Goal: a density of 8.92 g/cm³ ± 0.02 g/cm³ for ThSb2 (P4/nmm), by varying the biaxial strain in the (110) plane. Calculations: PET-OMat-S, UPET. The search is restricted to the settings -0.75, 0, +0.75 and +1.5 %.

Start at 0 %, which gives 8.81 g/cm³. Because stretching a crystal usually lowers its density, a value that is too low calls for -0.75 %. Result: 8.92 g/cm³. This is within the tolerance of the target, so the search ends.